This search asks at which biaxial strain in the (110) plane the band gap of AlAs (zinc blende) reaches 0.967 eV, within 0.040 eV. r2SCAN calculations in GPAW 26.7.0 answer it. The data set contains runs at -4.5, -3, -1.5 and 0 % only.

We start at 0 % and obtain 1.820 eV. A value that is too high at the outermost setting leaves only one direction open. The search therefore tries -3 % next and obtains 1.323 eV. From a linear estimate through the last two points, the target lies near -5.1 %. We take -4.5 %, the nearest setting, and get 0.951 eV. This lies within the tolerance, so the search stops.